# Selecting from crystals of space group P3m1 that contain phosphorus by maximum zone-centre phonon frequency without LO shift

Which of 8 crystals of space group P3m1 that contain phosphorus has a maximum zone-centre phonon frequency without LO shift of 683 cm⁻¹, within 20 cm⁻¹? We calculate the maximum zone-centre phonon frequency without LO shift one candidate at a time with PBE in the unnamed plane-wave code.

For each candidate, the bulk modulus is known from earlier calculations and appears below.

| candidate | bulk modulus (GPa) |
|---|---|
| B2PN | 213.70 |
| InBP2 | 80.36 |
| AlBP2 | 102.50 |
| ScAlP2 | 69.29 |
| AlIn2Sb2P | 46.20 |
| InBPN | 125.22 |
| GaBPN | 155.71 |
| AlBPN | 164.04 |

Earlier results give us a hint for crystals of space group P3m1 that contain phosphorus. Those whose bulk modulus is higher mostly have a maximum zone-centre phonon frequency without LO shift that is higher, so we pick candidates with that in mind. We start with InBPN, whose maximum zone-centre phonon frequency without LO shift comes out as 903 cm⁻¹. Too high. We move to ScAlP2, whose bulk modulus is lower at 69.29 GPa, and get 380 cm⁻¹. From a straight line through the last two points, the target should sit at a bulk modulus of about 101.69 GPa. AlBP2, at 102.50 GPa, is the closest one left and gives 685 cm⁻¹. That matches the target of 683 cm⁻¹, so this is the crystal we were looking for, found after three runs.